For Mg3Zn3Se5S (Cm), I want to know at which biaxial strain in the (001) plane the density equals 3.80 g/cm³ to within 0.01 g/cm³. I run VASP 6.6.1 with PBE at a series of settings to find out. I can only run calculations at the following settings: 0, +0.75, +1.5 and +2.25 %.

I started at 0 %, which gives 3.92 g/cm³. The value so far was too high. Since stretching a crystal usually lowers its density, I moved to +1.5 %, on the side this points to, and obtained 3.84 g/cm³. Drawing a straight line through the last two results, I estimate the target at roughly +2.25 %. I ran the closest available setting, +2.25 %, and got 3.80 g/cm³. This meets the target within the tolerance, so I concluded the search after three runs.